The task is to identify which of 12 crystals that contain germanium has a volume per atom within 0.600 Å³ of 21.507 Å³, calculating the volume per atom with MACE-MPA-0 in MACE for one candidate at a time. Known values of mean atomic mass for all candidates:

| candidate | structure | mean atomic mass (u) |
|---|---|---|
| ZrTiGe2O8 | P2/m | 34.36 |
| GeSnO3 | Cm | 47.87 |
| Ca3GeSe4 | Pmmm | 63.59 |
| MgHgGe2As4 | I-4 | 83.73 |
| ZnGeB4 | Pmmm | 30.21 |
| Ru6Si2Ge | P-62m | 81.69 |
| SiGe3Sn2N8 | C2 | 42.53 |
| Ca2CdGeO5 | Pmm2 | 38.35 |
| Sr2MnGeO6 | P-3m1 | 39.88 |
| CoNi3SiGe | P3m1 | 55.95 |
| Ge2Te6C | C222 | 102.54 |
| SnGeSiC | R3m | 57.86 |

Earlier results show a trend for crystals that contain germanium. Those whose mean atomic mass is higher mostly have a larger volume per atom, and this guides the selection.

1. For ZrTiGe2O8, the first candidate, the volume per atom comes out at 10.855 Å³.
2. Since the value is below the target, the next candidate has a higher mean atomic mass: Ca3GeSe4 at 63.59 u, giving 25.834 Å³.
3. A linear estimate from the last two results points to a mean atomic mass near 55.15 u. The closest remaining candidate is CoNi3SiGe, at 55.95 u, with 11.274 Å³.
4. A straight line through the last two results puts the target at a mean atomic mass of about 61.32 u. Of the remaining crystals, SnGeSiC comes nearest (57.86 u) and gives 18.846 Å³.

Based on the results so far and the search rule, the wanted crystal should have a mean atomic mass between 57.86 u and 63.59 u. None of the untried candidates lies in this range. The closest result was that of SnGeSiC, at 18.846 Å³.